### Searching crystals of space group P3m1 for a wanted density

Goal: among 11 crystals of space group P3m1, one with a density of 9.75 g/cm³, within 0.50 g/cm³. I run PBEsol in VASP on the candidates one after the other. For each candidate I already have the mean atomic mass:

| candidate | mean atomic mass (u) |
|---|---|
| HfTa2CN2 | 96.7 |
| BaTiTe3 | 113.6 |
| Ga3InSb2As2 | 89.7 |
| Mg3SeS2 | 36.0 |
| Al2GaBN4 | 23.8 |
| Sc3BN4 | 25.2 |
| TaSi7Ge4C4 | 44.8 |
| Pb3C5 | 85.2 |
| Pt7Rh3 | 167.4 |
| CoNiRuGe6 | 72.7 |
| AlGa5Bi6 | 135.8 |

I go by a trend among crystals of space group P3m1: a higher mean atomic mass usually comes with a higher density.

Candidate 1 is Mg3SeS2. Result: 2.52 g/cm³. Too low. I moved to HfTa2CN2, whose mean atomic mass is higher (96.7 u), and got 14.64 g/cm³. The linear estimate from the last two results is a mean atomic mass of about 72.2 u. The closest remaining candidate is CoNiRuGe6, at 72.7 u, which gives 7.81 g/cm³. Linear estimate: mean atomic mass about 79.5 u. Nearest remaining: Pb3C5, 85.2 u. Result: 9.47 g/cm³. Good enough: this crystal meets the target, and it took four runs.